# Tuning the in-plane stress of ScGe2SbS5 (P3m1) through the biaxial strain in the (0001) plane

The question here is at which biaxial strain in the (0001) plane the in-plane stress of ScGe2SbS5 (P3m1) reaches −2.51 GPa, within 0.20 GPa, and we answer it with rev-vdW-DF2 calculations in VASP 6.6.1. What we have to work with is a fixed set of settings, namely -2, -1, +1 and +2 %.

Beginning at −1 %, the result is −1.25 GPa. What we have so far is too high. Physics helps here: more stretching needs more tensile stress. Following that, the next setting is −2 %, and it gives −2.56 GPa. So we have hit the target of −2.51 GPa within the tolerance, and it took two runs in total. Interpolated between the runs, the setting for exactly −2.51 GPa would be about −1.96 %.